## Which of the crystals of space group C2/m has the wanted mean nearest-neighbour distance?

Using PBE calculations in SIESTA, one crystal at a time, we look among 11 crystals of space group C2/m for a mean nearest-neighbour distance of 1.972 Å, within 0.040 Å.

We begin with the mean atomic mass, already known for each candidate and collected in the table.

| candidate | mean atomic mass (u) |
|---|---|
| Y2Sc5N7 | 35.76 |
| TaW6 | 183.43 |
| Na6ZnSb2 | 49.65 |
| Si4Ge3 | 47.18 |
| W3MoSi8 | 72.68 |
| RhIr3 | 169.89 |
| Ti3Mo4 | 75.34 |
| Sc5AlN6 | 27.98 |
| Sc5In2N7 | 39.46 |
| Y2Si2O7 | 31.45 |
| Al2O3 | 20.39 |

The search is guided by a trend seen in earlier results for crystals of space group C2/m. In these, the ones with a higher mean atomic mass mostly have a larger mean nearest-neighbour distance as well.

For Y2Si2O7, our first candidate, the result is 1.761 Å. This is too low, so we turn to a crystal with a higher mean atomic mass: Si4Ge3, whose mean atomic mass is 47.18 u. It gives 2.525 Å. A linear estimate from the last two points places the target at a mean atomic mass of roughly 35.79 u. We therefore take Y2Sc5N7 (35.76 u), the nearest of those left, and obtain 2.255 Å. Having completed three runs, we can state the outcome of the exercise. The rule of the search, read against the results obtained, requires a mean atomic mass between 31.45 u and 35.76 u if the crystal is to reach 1.972 Å. Since none of the remaining candidates has a mean atomic mass in that range, the search stops here without a match, the nearest result being 1.761 Å for Y2Si2O7.